For Li8HfO6 (R-3), the biaxial strain in the (0001) plane is sought at which the minimum direct gap comes to 5.22 eV (within 0.03 eV). The runs use PBEsol in ABINIT 10.8.3. The accessible settings are limited to -1.5, 0, +1.5 and +3 %.

The search starts at +1.5 %, which gives 5.48 eV. The value is above the target, but one run cannot show the direction. At 0 % the result is 5.70 eV. By a straight line through the last two points, the target lies at about +3.3 %. +3 % is nearest and gives 5.23 eV. That is within the tolerance. The search stops here, after three runs.